## Searching crystals that contain lead for a target minimum direct gap

Target: a minimum direct gap of 4.896 eV, within 0.200 eV. Candidates: 11 crystals that contain lead. I calculate them one by one with GLLB-SC, in GPAW. Before computing the values, I relaxed the structures with PBEsol.

I already have the mean atomic mass for each candidate. It is listed here:

| candidate | structure | mean atomic mass (u) |
|---|---|---|
| CsPbCl3 | cubic perovskite | 89 |
| TlPbI2Br | P2_1/m | 149 |
| MgPbSe2 | R-3m | 97 |
| BaPbC2S2N2Cl2 | Pm | 53 |
| WGePbO6 | P2 | 62 |
| ZrTiPb2O6 | R3m | 65 |
| ZnPbS2 | P-4m2 | 84 |
| ZnHgPbS3 | P3m1 | 95 |
| Pb3Te2S | I4/mmm | 151 |
| BaZrHfPbO6 | Pmmm | 71 |
| Pb3Te2Se | P-3m1 | 159 |

Previous results for crystals that contain lead link mean atomic mass and minimum direct gap. Those with a higher mean atomic mass mostly have a smaller minimum direct gap, and I choose on that basis. The first calculation, for Pb3Te2Se, gives 1.147 eV. Below target. The next choice is ZnPbS2, with a lower mean atomic mass of 84 u, giving 2.508 eV. Too low a result was obtained, and the next candidate, BaPbC2S2N2Cl2, was picked for its lower mean atomic mass of 53 u. Its result is 4.936 eV. That is the crystal sought. I needed three runs to find it.